Which of 12 crystals of four elements had a Debye temperature of 450 K, within 10 K? The Debye temperature was calculated for one candidate at a time with MACE-MPA-0 in MACE. For each candidate, the mean atomic mass was known beforehand:

```
candidate,structure,mean atomic mass (u)
Si3GeSn2N8,Cc,36.2
GaB2AsN4,Pm,27.8
GeSnPb5C5,Cm,107.3
NaLa3Au2O6,C2/m,77.5
LuBi2ClO4,P4/mmm,86.5
ZrHfGe2O8,I-4,45.2
TiCrMoN3,P3m1,39.6
Al8Bi3Sb3P2,P3m1,79.4
MnFePd5Pt,Pmmm,104.7
Hf2SiGeO8,Pm,48.8
CoNiSiGe,P2_1,54.6
GdTlTeSe,R3m,142.1
```

The choice of candidates drew on a pattern seen earlier in crystals of four elements: where the mean atomic mass was higher, the Debye temperature was mostly lower. The calculation for Al8Bi3Sb3P2, the first candidate, gave 231 K. The result fell short, so a crystal with a lower mean atomic mass came next. GaB2AsN4, at 27.8 u, gave 598 K. A linear estimate from the last two results pointed to a mean atomic mass of roughly 48.6 u. The closest candidate left was Hf2SiGeO8 (48.8 u), which gave 573 K. Since the value was above the target, NaLa3Au2O6 was tried next, with a higher mean atomic mass of 77.5 u. The result was 251 K. Joining the last two results with a straight line suggested a mean atomic mass near 59.8 u. CoNiSiGe, at 54.6 u, was the nearest remaining choice and gave 449 K. This was the crystal in question, since its value lay within the tolerance of the target.